**Adjusting strain along [0001] under uniaxial stress to reach a target effective hole mass in ZrSi3GeSnN8 (R3m)**

This search looks for the strain along [0001] under uniaxial stress that brings the effective hole mass of ZrSi3GeSnN8 (R3m) to 0.53 mₑ within 0.02 mₑ. All runs use PBEsol in VASP 6.6.1. We can run the calculations at -1.2, 0, +1.2 and +2.4 %, and at no other settings.

A first run at -1.2 % comes out at 0.70 mₑ. Starting from an end setting gave a result that is too high. The search therefore proceeds in the one direction left open, to 0 %, where the result is 0.53 mₑ. The search is complete after two runs, since the value meets the tolerance.